At what pressure is the lattice parameter b of BiPO4 (Cmcm) 6.29 Å, to within 0.01 Å? We find out with PBEsol calculations in SIESTA 5.4.2. Runs are possible only at 0, 3, 6 and 12 GPa.

Starting at 0 GPa, the calculation returns 6.34 Å.

With the value too high, the search turns to 6 GPa, because pressure usually shortens the lattice parameters. The run gives 6.25 Å.

By a straight line through the two latest runs, the target falls at about 3.3 GPa. The closest setting, 3 GPa, yields 6.29 Å.

This lies within the tolerance, so the search ends after three runs.